Here the question was which of 14 films that contain scandium reaches an ionisation energy of 6.276 eV, to within 0.100 eV. The candidates were done one after another with PBEsol in SIESTA. Before these calculations, the structures were relaxed with r2SCAN, which is a different method from the one used for the values here. From earlier calculations, the band gap of each candidate is already known:

| candidate | crystal structure | film | band gap (eV) |
|---|---|---|---|
| ScAl2GaO6(10-10) | P-3m1 | 8.2 Å | 2.501 |
| Sc2GeTe4(100) | I-4m2 | 8.7 Å | 0.549 |
| ScInN2(010) | Pmc2_1 | 18.3 Å | 1.235 |
| YSc4N5(100) | C2/m | 18.6 Å | 0.264 |
| ScGaN2(11-20) | P3m1 | 10.1 Å | 1.969 |
| Sc2O3(100) | C2/m | 5.6 Å | 3.795 |
| YSc5N6(010) | Cmmm | 6.8 Å | 0.178 |
| Sc3Al2N5(100) | C2/m | 17.6 Å | 0.817 |
| ScInO3(11-20) | P3m1 | 8.4 Å | 2.099 |
| YSc2AlInN5(010) | Imm2 | 6.9 Å | 0.841 |
| Sc2AlIn3N6(010) | C2/m | 14.4 Å | 0.440 |
| Sc2AlN3(001) | I4/mmm | 6.5 Å | 0.650 |
| ScAlN2(010) | Cm | 10.1 Å | 2.669 |
| MgScGaO4(11-20) | R3m | 6.6 Å | 3.301 |

Among films that contain scandium, a larger band gap has mostly gone with a higher ionisation energy in earlier results. I used that to guide the choice.

The search begins with Sc2GeTe4(100). Its ionisation energy is 4.684 eV. Since the value falls short, the next candidate is ScInO3(11-20), whose band gap of 2.099 eV is larger. The result is 5.814 eV. Drawing a straight line through the last two points, the target should lie near a band gap of 2.733 eV. The closest remaining candidate is ScAlN2(010) at 2.669 eV, which gives 4.257 eV. The rule of thumb did not hold for ScAlN2(010), whose value moved away from the target. The band gap is only part of the picture, and the search goes on. Since the value falls short, the next candidate is Sc2O3(100), whose band gap of 3.795 eV is larger. The result is 6.310 eV. This crystal is the answer, since its result is within the tolerance of the target.